Which of 10 crystals that contain aluminium has a band gap of 2.26 eV, within 0.10 eV? The band gap is calculated with G0W0@PBE in VASP, one candidate at a time. The crystal structures had been relaxed with PBE before these calculations.

The following table gives the known mean atomic mass for every candidate.

| candidate | structure | mean atomic mass (u) |
|---|---|---|
| ScAl2GaN4 | Pm | 28.08 |
| ZrAlAg2BO6 | R3m | 40.07 |
| Al3AsP2 | Imm2 | 36.30 |
| AlAuAsCl | R3m | 83.58 |
| Al4As3P | P3m1 | 45.46 |
| Al2SbAs | Pmn2_1 | 62.66 |
| AlB2N3 | Cmc2_1 | 15.10 |
| AlGaCu2O4 | P-3m1 | 35.97 |
| AlIn2N3 | I-4m2 | 49.77 |
| ScAlIn2O6 | P-6m2 | 39.76 |

Among crystals that contain aluminium, a higher mean atomic mass mostly goes with a smaller band gap, as earlier results show. The search uses this to pick candidates.

The first candidate is AlIn2N3, with a band gap of 0.94 eV. Below the target: the next choice is AlGaCu2O4, with a lower mean atomic mass of 35.97 u, giving 2.33 eV. Its value matches the target of 2.26 eV within the tolerance, so this is the crystal we were looking for.